Among 14 crystals of space group P3m1, the search looks for a minimum direct gap of 2.85 eV, allowing 0.20 eV. Each candidate is calculated separately with HISS in the unnamed code.

From earlier calculations, the volume per atom is known for each candidate. The values are:

```
candidate    volume per atom (Å³)
HfZnN2                     11.966
In6SbAs4P                  28.368
HfCdN2                     13.458
Al2Ga4As3P3                21.278
ZnCd3Se4                   27.028
ZnCd3Te4                   33.196
MgHfN2                     12.312
ZnCd3S4                    23.671
Al2Ga4Sb3P3                24.208
ZnS                        19.576
SiC                        10.134
Al6SbAs4P                  23.234
Ga6SbAs4P                  22.947
Al2Ga4P3N3                 14.953
```

Earlier results for crystals of space group P3m1 show that those with a larger volume per atom mostly have a smaller minimum direct gap. This guides the choice of candidates.

Run 1: Al2Ga4Sb3P3, with a minimum direct gap of 0.53 eV. Since the value is below the target, the search moves to a smaller volume per atom. HfCdN2, at 13.458 Å³, yields 2.95 eV. This matches 2.85 eV within the tolerance. The search ends here.